The search is for a crystal among 10 films with (001) faces that contain tin whose density of states near the Fermi level is 0.540 states/eV per atom within 0.006 states/eV per atom. Calculations with r2SCAN in VASP 6.6.1 are done for one candidate at a time. Earlier calculations provide mean nearest-neighbour distance for all candidates, as summarised below.

```json
[
  {"candidate": "PtSn4(001)", "crystal structure": "Ccce", "film": "6.4 Å", "mean nearest-neighbour distance (Å)": 2.65},
  {"candidate": "CuAgSn(001)", "crystal structure": "I4/mmm", "film": "6.3 Å", "mean nearest-neighbour distance (Å)": 2.69},
  {"candidate": "AuSn4(001)", "crystal structure": "Ccce", "film": "9.8 Å", "mean nearest-neighbour distance (Å)": 2.79},
  {"candidate": "NiAuSn(001)", "crystal structure": "I4/mmm", "film": "18.8 Å", "mean nearest-neighbour distance (Å)": 2.67},
  {"candidate": "RhSn(001)", "crystal structure": "P2_13", "film": "10.3 Å", "mean nearest-neighbour distance (Å)": 2.65},
  {"candidate": "Ni3Sn2Bi2(001)", "crystal structure": "C2/m", "film": "5.2 Å", "mean nearest-neighbour distance (Å)": 2.58},
  {"candidate": "SrSnP(001)", "crystal structure": "P4/nmm", "film": "8.9 Å", "mean nearest-neighbour distance (Å)": 2.63},
  {"candidate": "Ni3Sn4(001)", "crystal structure": "C2/m", "film": "10.0 Å", "mean nearest-neighbour distance (Å)": 2.54},
  {"candidate": "Sn(001)", "crystal structure": "fcc", "film": "9.5 Å", "mean nearest-neighbour distance (Å)": 3.23},
  {"candidate": "PdSn(001)", "crystal structure": "Pnma", "film": "12.6 Å", "mean nearest-neighbour distance (Å)": 2.67}
]
```

Since earlier results for films with (001) faces that contain tin show that a lower density of states near the Fermi level is mostly found together with a larger mean nearest-neighbour distance, the candidates were chosen accordingly.

A first calculation for CuAgSn(001) yields 0.225 states/eV per atom.

The value is too low. A candidate with a smaller mean nearest-neighbour distance, Ni3Sn4(001) at 2.54 Å, was calculated next and yields 0.544 states/eV per atom.

With the target of 0.540 states/eV per atom matched within tolerance, the search ends at this crystal after two runs.